Question: which of 10 sheets that contain tungsten has an electron affinity of 4.05 eV, within 0.08 eV? Electron affinity was calculated one candidate at a time with optB88-vdW in CP2K 2026.2.

The mean nearest-neighbour distance of each candidate is known from earlier calculations:

```
candidate	form	mean nearest-neighbour distance (Å)
WMoSe4	2 layers	2.560
WMoS4	single layer	2.418
W2Se3S	2 layers	2.494
WTe2	2 layers	2.767
WMoO4	single layer	2.029
WS2	turned 180°, S over S	2.427
WSe2	3 layers	2.562
WMoBr4O4	single layer	2.063
W3Se4S2	single layer	2.482
WMoTe4	single layer	2.786
```

In sheets that contain tungsten, the mean nearest-neighbour distance and electron affinity have mostly moved in opposite directions in earlier results: a larger mean nearest-neighbour distance, a smaller electron affinity. That is used to pick the next candidate. Starting with WMoS4, the electron affinity comes out as 4.38 eV. The result is too high. W2Se3S, whose mean nearest-neighbour distance is 2.494 Å and so larger, gives 3.77 eV. From a straight-line estimate the target should lie at a mean nearest-neighbour distance of about 2.459 Å. Next is W3Se4S2 (2.482 Å), giving 3.71 eV. W3Se4S2 breaks the expected trend, which shows that mean nearest-neighbour distance does not account for everything. Since the value is too low, a smaller mean nearest-neighbour distance is needed. WS2, with 2.427 Å, gives 4.10 eV. This crystal meets the target within the tolerance. Total: four runs.